The minimum direct gap of AlAgTe2 (I-42d) is calculated at several values of biaxial strain in the (100) plane with r2SCAN in VASP 6.6.1, until it reaches 1.75 eV to within 0.01 eV. Runs can be carried out at -3, -1.5, 0, +1.5 and +3 %, and nowhere in between.

The first run, at 0 %, gives 1.68 eV.

This lies below the target. To establish the direction, a second run is carried out at -3 %, which gives 1.75 eV. That is close enough to the target of 1.75 eV, and the search stops after two runs.